**Search over biaxial strain in the (001) plane for a chosen in-plane stress of NbSiAs (P4/nmm)**

This search looks for the biaxial strain in the (001) plane at which the in-plane stress of NbSiAs (P4/nmm) hits 7.7 GPa to within 0.7 GPa, using MACE-MPA-0 as implemented in MACE. Only -2, -1, +1 and +2 % are available as settings for a run.

A first calculation at -1 % yields -3.7 GPa.

Our last value was too low, and since more stretching needs more tensile stress, we know where to look next. The run at +1 % gives 3.8 GPa.

Fitting a straight line to the last two runs gives an estimate of about +2.0 %. We take +2 %, as close as we can get, and obtain 7.5 GPa.

This is close enough. The answer is +2 %, with 7.5 GPa.